The goal: among 11 crystals that contain aluminium, find a formation energy of -0.47 eV/atom. Within 0.10 eV/atom is fine. The formation energy comes from PBE+D3(BJ), run in CP2K 2026.2, candidate by candidate.

The table below shows the mean nearest-neighbour distance for each candidate. We have these from earlier calculations.

| candidate | structure | mean nearest-neighbour distance (Å) |
|---|---|---|
| Al4Ga4P7N | Cm | 2.25 |
| Al3Ga2BiAs4 | R3m | 2.49 |
| AlIn2As3 | I-4m2 | 2.56 |
| Lu2AlGaO6 | C2/m | 1.99 |
| AlCu5AgSn | R3m | 2.49 |
| Al2SeS | R3m | 2.38 |
| AlGaInAs3 | Cm | 2.49 |
| AlB5PN5 | Cm | 1.52 |
| AlGaO3 | R3c | 1.89 |
| MgAl2 | Cmcm | 2.88 |
| AlGa2AsN2 | I-4m2 | 2.05 |

Here is a useful trend. Among crystals that contain aluminium, when the mean nearest-neighbour distance is larger, the formation energy is mostly higher too. Earlier results show this. We follow it.

We start with AlCu5AgSn. Its formation energy comes out at 0.03 eV/atom. The value is too high, so we move to a smaller mean nearest-neighbour distance. We take Al4Ga4P7N (2.25 Å) and get -0.48 eV/atom. That is within the tolerance of the target. So we have found it, after two runs.